Which of 14 crystals of space group P-3m1 has a Young's modulus of 88 GPa, within 10 GPa? To find out, the Young's modulus is calculated for one candidate at a time with PET-OMAD-S in UPET.

Before the search begins, it helps to recall the mean nearest-neighbour distance of each candidate, which earlier calculations have already provided. These values are given in the following table.

```
candidate	mean nearest-neighbour distance (Å)
InCu2Au	2.67
CaPb2Bi2	3.23
SrZn2As2	2.64
CdPb2S3	2.83
Ca2MgTe3	3.05
CaZn2As2	2.60
Al2Ru3Si	2.53
Cs2BrCl	3.51
ZrTa5C6	2.23
Cs2RbCl3	3.44
Ga3Ni2	2.41
ZrNbN2	2.22
Hf2TiN3	2.19
Zr2TaC2N	2.26
```

In earlier results for crystals of space group P-3m1, a larger mean nearest-neighbour distance has mostly been accompanied by a lower Young's modulus. We use this trend to decide which of the candidates to examine. For the first candidate, InCu2Au, the Young's modulus is found to be 68 GPa. Because the last value is too low, the next candidate should have a smaller mean nearest-neighbour distance. CaZn2As2, at 2.60 Å, is chosen and yields 89 GPa. This is within the tolerance around the target of 88 GPa, so the crystal sought has been found.